The formation energy of crystals that contain indium: a search for a wanted value

Using GPAW 26.7.0 with PBE, we calculate the formation energy of 12 crystals that contain indium one at a time, until one reaches −0.258 eV/atom within 0.060 eV/atom. Earlier calculations provide the mean nearest-neighbour distance of every candidate, which we collect here.

```
candidate  structure  mean nearest-neighbour distance (Å)
BeInAs      P6_3/mmc                                2.579
Al2InAsP2         Cm                                2.436
In4AsP3           Cm                                2.586
Ga3In2As5       Imm2                                2.533
AlInCu2O4       P312                                1.927
AlInP2            Cm                                2.427
InB3N4         P-43m                                1.716
InFeAgPd       F-43m                                2.791
In8NiAu         C222                                2.735
ZnInNiP         P3m1                                2.383
AlInAsP           Pm                                2.469
InF3       ReO3 type                                2.090
```

In earlier results for crystals that contain indium, crystals whose mean nearest-neighbour distance is larger mostly have a formation energy that is higher. This gives us a reasonable order in which to try the candidates. For AlInP2, the first crystal we calculate, the formation energy is −0.440 eV/atom. The result is below the target. We therefore choose a candidate with a larger mean nearest-neighbour distance, namely Ga3In2As5 at 2.533 Å, and obtain −0.297 eV/atom. This is close enough to the target, so we have found the crystal in question.